Which of the crystals of space group R3m has the desired band gap?

Which of the 10 crystals of space group R3m has a band gap within 0.02 eV of 0.61 eV? I calculated the candidates in turn with PBE, using CP2K 2026.2.

Listed here is the formation energy of each candidate, as obtained in earlier calculations.

```
candidate    formation energy (eV/atom)
SnPb4Te2Se3                       -0.47
Ga2In3N5                          -0.07
HfSi3O8                           -2.76
SnPb4SeS4                         -0.54
Zn2Sn2C3                           0.98
Al5Sb2P3                          -0.40
CaSnS3                            -0.75
In2SbAs                           -0.15
GaIn4As2N3                         0.17
CaMg2HgSe4                        -1.07
```

The choice of the next candidate is guided by earlier results for crystals of space group R3m, in which a higher formation energy mostly coincided with a smaller band gap.

1. For the first candidate, GaIn4As2N3, the band gap comes out as 0.00 eV.
2. Since the result is below the target, I chose a crystal with a lower formation energy, namely Ga2In3N5 (-0.07 eV/atom), which gave 0.00 eV.
3. The value is too low. Moving to a lower formation energy, the next candidate was Al5Sb2P3, with -0.40 eV/atom, and it gave 0.30 eV.
4. Draw a straight line through the last two points. It reaches the target at a formation energy of roughly -0.74 eV/atom. CaSnS3, at -0.75 eV/atom, is the closest match left. It gives 0.33 eV.
5. Too low, so CaMg2HgSe4 was next, as its formation energy of -1.07 eV/atom is lower. The result was 0.60 eV.

The result agrees with 0.61 eV, which identifies this crystal as the one sought.